At which pressure does the Fermi velocity of SnTe (CsCl type) reach 9.98 ×10⁵ m/s within 0.10 ×10⁵ m/s? Determined by calculations with r2SCAN in GPAW 26.7.0. Calculations can be run at 0, 2, 4 and 8 GPa and at no other settings.

The first run, at 0 GPa, gives 7.55 ×10⁵ m/s. The first run used the extreme setting, and its value was too low, so only settings on one side remain. Next is 4 GPa, giving 8.87 ×10⁵ m/s. A straight line through the last two runs reaches the target at about 7.4 GPa. The nearest available setting, 8 GPa, gives 10.01 ×10⁵ m/s. The search is complete after three runs, as this result lies within tolerance.

Runs in chronological order:

```
pressure (GPa),mean Fermi velocity (×10⁵ m/s)
0,7.55
4,8.87
8,10.01
```